Using VASP 6.6.1 with PBE, a series of runs is made to locate the pressure at which the density of Ba3Zr2Te3S4 (I4mm) matches 5.0 g/cm³ to within 0.1 g/cm³. It should be borne in mind that the workflow permits runs at 0, 2, 4 and 6 GPa alone.

The first run, at 0 GPa, gives 4.7 g/cm³. It is known that pressure raises the density. With the present value too low, the search therefore moves to 4 GPa, which returns 5.2 g/cm³. A straight line through the last two runs reaches the target at about 2.4 GPa. The nearest available setting is 2 GPa, which gives 5.0 g/cm³. That lies within tolerance of the target of 5.0 g/cm³, and the search stops after three runs.